Setting the band gap of HfSeS (P3m1) by number of layers

This memo records a search for the number of layers at which HfSeS (P3m1) has a band gap of 0.60 eV, within 0.01 eV, using PBE+D3(BJ) in GPAW 26.7.0. Only the settings 1, 2, 3 and 4 layers can be run.

A first calculation at 4 layers returns 0.58 eV.

The extreme setting used first gave a value below the target, so the search continues on one side only, with 3 layers. The result is 0.60 eV. This is within tolerance of the target, and the search ends.